We seek the biaxial strain in the (0001) plane at which Co2Ni2Pd (R-3m) has a volume per atom of 11.24 Å³, within 0.02 Å³. The calculations use PBEsol in VASP 6.6.1. We can run the calculation at -1, 0, +1 and +2 %, and at no other setting.

A run at 0 % comes first. It returns 11.40 Å³.

The value so far is too high. We know that stretching a crystal usually gives it more volume. The next setting is therefore -1 %. It gives 11.24 Å³.

This is within the tolerance. The search ends.